**Biaxial strain in the (001) plane needed to reach a target strain normal to the plane in Si7Sn (Pm)**

For Si7Sn (Pm), the question is which biaxial strain in the (001) plane gives a strain normal to the plane of −0.6 %, within 0.1 %. Calculations with PBEsol, run in VASP, are used to answer it. Calculations are available only at the following settings: -1, -0.5, +0.5 and +1 %.

We begin at −0.5 %, where the calculation gives 0.3 %. The value so far is too high. Since a crystal that is stretched in a plane usually gets thinner across it, the next setting to try is +1 %, which gives −0.6 %. The value is within the tolerance, which completes the search after two runs.